This search targets a lattice parameter c of 6.3628 Å (within 0.0070 Å) for Pb2TeSe (P4/mmm) by varying the pressure. All runs use PBE in VASP 6.6.1. The settings available to me were 0, 1, 2 and 3 GPa, and I have no results in between.

At 3 GPa, the first calculation yields 6.2765 Å.

At this point my result was too low. It is known that pressure usually shortens the lattice parameters, so the next setting I chose was 1 GPa, and it yielded 6.3596 Å. This is close enough to 6.3628 Å to meet the tolerance, and I stopped there.